Finding the strain along [100] under uniaxial stress at which Si5SnC4 (Cm) reaches a target transverse strain

At which strain along [100] under uniaxial stress does the transverse strain of Si5SnC4 (Cm) reach -0.40 %, within 0.05 %? We answer this with PET-OMat-S calculations in UPET 0.3.1. The choice is limited to -2, -1, +1 and +2 %. A run at a setting in between is not possible.

At +1 %, the first run gives -0.13 %.

With the value too high, and knowing that a crystal that is stretched in one direction usually shrinks across it, we choose +2 %. This run gives -0.37 %. The result lies within the tolerance of the target value. We stop.